Using MACE-MPA-0+D3(BJ) in MACE 0.3.16, we look for the biaxial strain in the (110) plane that brings the volume per atom of Sr3HfTi2O9 (P4/mmm) to 12.973 Å³, within 0.030 Å³. Only the settings -1.6, -0.8, 0, +0.8 and +1.6 % are available for runs.

The first run, at −1.6 %, gives 12.444 Å³. The current value is too low. It is known that stretching a crystal usually gives it more volume, so 0 % is the sensible next step. The run at 0 % gives 12.716 Å³. The linear estimate based on the last two results is about +1.51 %, so the next run is at +1.6 %, the nearest available setting. It gives 12.992 Å³. That is close enough to the target of 12.973 Å³, and the search stops after three runs.